Of 14 crystals with the Heusler structure, the one whose density equals 4.828 g/cm³ to within 0.300 g/cm³ is to be identified. Calculations are done singly, with PBEsol using GPAW 26.7.0. As a guide, the mean atomic mass of each candidate is tabulated below.

```
candidate  mean atomic mass (u)
LiPt2Ge                  117.43
FeCo2Ge                   61.59
MgScAg2                   71.25
MnPd2Ge                   85.10
MnAlCu2                   52.25
LiPd2Ge                   73.10
MnRh2Si                   72.21
LuMgHg2                  150.11
Ti2AlMo                   54.67
Al2PtIr                  110.32
LiAl2Pd                   41.83
GaCo2Re                   93.45
LuNi2Sn                  102.77
HfRu2Sn                  124.83
```

The choice is guided by a trend seen in earlier results for crystals with the Heusler structure: where the mean atomic mass is higher, the density is mostly higher as well.

1. For LiPd2Ge, the first candidate, the calculation gave 8.997 g/cm³.
2. Too high. Following the rule of thumb, LiAl2Pd was chosen next for its lower mean atomic mass of 41.83 u, and it gave 4.990 g/cm³.

This identifies the crystal in question, and no further candidates were examined.